At which biaxial strain in the (0001) plane does the density of NiCuSe2 (P3m1) come to 6.32 g/cm³, to within 0.02 g/cm³? Calculations with r2SCAN in VASP 6.6.1 are used to find out. Calculations are available only at the following settings: -2, -1, 0, +1 and +2 %.

The first run, at 0 %, gives 6.35 g/cm³.
So far the value is too high. It is known that stretching a crystal usually lowers its density. The next setting is therefore +1 %, which gives 6.26 g/cm³.
Of the available settings, 0 % and +1 % are neighbours whose results lie on either side of the target of 6.32 g/cm³, both outside the tolerance. 0 % gives the closest value, 6.35 g/cm³. The target would be reached at about +0.3 % on a straight line between the two results.